### Finding the biaxial strain in its plane that gives WSeS (single layer) a chosen minimum direct gap

At what biaxial strain in its plane does the minimum direct gap of WSeS (single layer) reach 1.60 eV, within 0.01 eV? Calculations with PBE in GPAW 26.7.0 answer this. The available settings are -1, -0.5, 0, +0.5 and +1 %. No others can be computed.

At 0 %, the result is 1.62 eV.

The value is too high, and one point gives no direction. A second run at +1 % gives 1.52 eV.

Of the runs at 0 % and +1 %, one is above the target and one below. The next run, at +0.5 %, between the two, gives 1.57 eV.

0 % and +0.5 % are neighbours, and the target of 1.60 eV falls between their results. Neither is close enough. The better of the two is 0 %, at 1.62 eV. Between them, a straight line crosses 1.60 eV at about +0.20 %.